Which of 9 crystals that contain silicon reaches a volume per atom of 15.8 Å³, within 0.5 Å³? To answer this, the volume per atom is calculated with PET-OMat-S+D3(BJ) in UPET, one candidate after another.

The table below lists the candidates together with their mean atomic mass, which is already known.

```
candidate	structure	mean atomic mass (u)
Si3PbC4	P3m1	42.4
Si3SnC4	P3m1	31.4
HfSi4GeN8	Pm	34.0
SiSn	P-6m2	73.4
Si4PbC7	P-6	33.6
Ga2SiTe	P3m1	73.8
HfPtSi	half-Heusler	133.9
SiGePb2N4	P3m1	71.4
SiSnC2	P3m1	42.7
```

Among crystals that contain silicon, a higher mean atomic mass has mostly gone together with a larger volume per atom in earlier results, which provides a guide for the search.

The search opens with HfSi4GeN8, for which the volume per atom comes to 11.8 Å³.

Because the value is below the target, SiSnC2 is tried next, since its mean atomic mass of 42.7 u is higher. It returns 13.1 Å³.

A linear estimate from the two latest results gives a mean atomic mass of about 60.8 u for the target, and SiGePb2N4, which at 71.4 u comes nearest among the remaining crystals, gives 15.6 Å³.

With this result, the crystal in question is identified as the one that was sought, after three runs in total.